This search determines the strain along [11-20] under uniaxial stress that brings the transverse strain of HgSiPN (P3m1) to 0.36 %, within 0.04 %. Calculations use PBE and are performed in Quantum ESPRESSO. Runs are available only at the following settings: -1.5, -0.75, +0.75 and +1.5 %.

At -0.75 %, the calculated value is 0.18 %. As a crystal that is stretched in one direction usually shrinks across it, a value that is too low indicates on which side to continue. The next run uses -1.5 % and yields 0.36 %. The result agrees with the target of 0.36 % within the tolerance. The search is complete after two runs.